## Finding the pressure that gives GeSnO2 (Cmc2_1) a target band gap

This workflow looks for the pressure that brings the band gap of GeSnO2 (Cmc2_1) to 1.26 eV, with a tolerance of 0.01 eV. The calculations use rev-vdW-DF2 in VASP 6.6.1. The set of settings for which runs can be carried out is fixed to 0, 1, 2 and 4 GPa.

The first run, at 0 GPa, gives 1.51 eV. The first run used the setting at one end of the available range, and its result was too high. Only settings on one side of it remain, so the next run uses 1 GPa, which gives 1.43 eV. From the last two runs, a linear estimate puts the target at about 3.1 GPa. The run is made at 4 GPa, the nearest available setting, and gives 1.25 eV. The search is complete after three runs, because this value is within the tolerance.